### A target elastic constant C11 among crystals that contain selenium

This section searches 13 crystals that contain selenium for an elastic constant C11 of 97.7 GPa, with a tolerance of 6.0 GPa. Each candidate is calculated in turn with LDA using GPAW 26.7.0.

The following table reports the volume per atom of each candidate from earlier calculations.

| candidate | structure | volume per atom (Å³) |
|---|---|---|
| WSe2 | P6_3/mmc | 19.47 |
| BeCd2Se3 | I-4m2 | 23.11 |
| HfSeS | P3m1 | 22.03 |
| LiGaSe2 | I-42d | 22.33 |
| WMoSe4 | P-6m2 | 19.39 |
| Zn2CdSe3 | P3m1 | 23.23 |
| CsLiSe | P4/nmm | 26.56 |
| PbSe | rock salt | 27.42 |
| ZnHgTeSe | R3m | 27.22 |
| ZnHgSe2 | P3m1 | 24.59 |
| K2Se | antifluorite | 34.24 |
| ZnGaInSe4 | I-4 | 23.93 |
| ScRhSe | half-Heusler | 17.67 |

Among crystals that contain selenium, a larger volume per atom mostly goes with a smaller value of elastic constant C11, according to earlier results. The search makes use of this.

Starting with WMoSe4, the elastic constant C11 is found to be 204.9 GPa. Too high a value calls for a larger volume per atom, so ZnHgTeSe (27.22 Å³) follows. It gives 77.1 GPa. The last two results, joined by a straight line, point to a volume per atom of about 25.96 Å³. CsLiSe, with 26.56 Å³, is the closest remaining candidate and gives 46.3 GPa. Against the rule of thumb, the result for CsLiSe lies further from the target. The volume per atom alone does not determine the outcome, so the search proceeds. To raise the value, the next candidate is Zn2CdSe3, with a smaller volume per atom of 23.23 Å³. Its result is 102.7 GPa. This crystal matches the target 97.7 GPa, so the search stops here after four runs.